**The mean nearest-neighbour distance of Ga2InN3 (I-4m2) as a function of biaxial strain in the (001) plane**

We searched for the biaxial strain in the (001) plane that brought the mean nearest-neighbour distance of Ga2InN3 (I-4m2) to 2.0160 Å, to within 0.0008 Å, using CHGNet 0.3.0 calculations in the chgnet package. Only a fixed set of settings was available for the simulations: -2, -1, 0, +1 and +2 %.

A first calculation at 0 % yielded 2.0070 Å.

The value so far was too low. Since stretching a crystal usually moves its atoms apart, the next run used +1 %, which gave 2.0105 Å.

Drawing a straight line through the two latest results suggested about +2.6 %. The nearest setting, +2 %, gave 2.0158 Å.

That settled it. The result lay within the tolerance, and three runs had been enough.